### Finding the isotropic strain that gives PdCl2 (fluorite) a chosen shortest interatomic distance

Our target is a shortest interatomic distance of 2.64 Å for PdCl2 (fluorite), with a tolerance of 0.01 Å. The setting we vary is the isotropic strain, and each run uses PBEsol in the unnamed code. Only the settings -1.2, 0, +1.12, +3.02 and +3.25 % can be used for runs.

We start at 0 % and obtain 2.67 Å.

The next run uses -1.2 %. It was chosen because the value so far is too high and because stretching the lattice lengthens the bonds. The result is 2.64 Å. This meets the target within the tolerance, and the search is complete after two runs.